We want to know the biaxial strain in the (110) plane for which the density of CoRuSiGe (P4mm) comes to 8.617 g/cm³ within 0.020 g/cm³. Calculations with PBEsol, carried out in GPAW 26.7.0, will tell us. Keep in mind that runs are available only at -3, -2, -1 and 0 %, so the answer has to be one of these values.

Our first run is at 0 %, and it comes out at 8.501 g/cm³.

Since the value is too low and stretching a crystal usually lowers its density, there is no need to test settings on the other side. The next run, at -2 %, produces 8.737 g/cm³.

If we draw a straight line through the two most recent results, it meets the target near -1.0 %. We therefore run at -1 %, the closest setting we can use, and get 8.619 g/cm³.

Since the value now falls within the tolerance, no further runs are needed, and the search finishes after three runs.

Here are all the runs from this section, listed in the order they were carried out.

```
strain (%)  density (g/cm³)
0                     8.501
-2                    8.737
-1                    8.619
```